We look for the number of layers at which GaS (P6_3/mmc) has a minimum direct gap of 2.625 eV, within 0.050 eV, using LDA in GPAW. Before these calculations, all structures had been relaxed with PBE+D3(BJ). Keep in mind that runs can be done only at 1, 2, 3 and 4 layers.

Our first run is at 2 layers. It yields 2.062 eV. Too low so far, and with one point the direction is unknown. The run at 4 layers gives 1.701 eV.

This step went in the wrong direction, so the next run is at 1 layer, on the other side. The result is 2.603 eV. The result lies within the tolerance, and the search is done after three runs.

The runs described above are listed here in the sequence in which they were done.

| layers | minimum direct gap (eV) |
|---|---|
| 2 | 2.062 |
| 4 | 1.701 |
| 1 | 2.603 |